We determine, through calculations with PBE in CP2K, the thickness of a film with (100) faces at which the density of states near the Fermi level of ZrHfCN (Pmn2_1) equals 0.456 states/eV per atom within 0.003 states/eV per atom. Because the runs could be performed only at 4.8, 6.4, 8.1 and 9.7 Å, the search for the wanted value is restricted to these settings.

A first calculation at 9.7 Å gives 0.448 states/eV per atom. With the first run at a limit of the range and its value too low, the search could move in one direction only. It turned next to 6.4 Å, and the result was 0.521 states/eV per atom.

Because the target lies between the results for 6.4 Å and 9.7 Å, we place the next run at 8.1 Å, which gives 0.456 states/eV per atom. The result falls within the tolerance, which ends the search after three runs.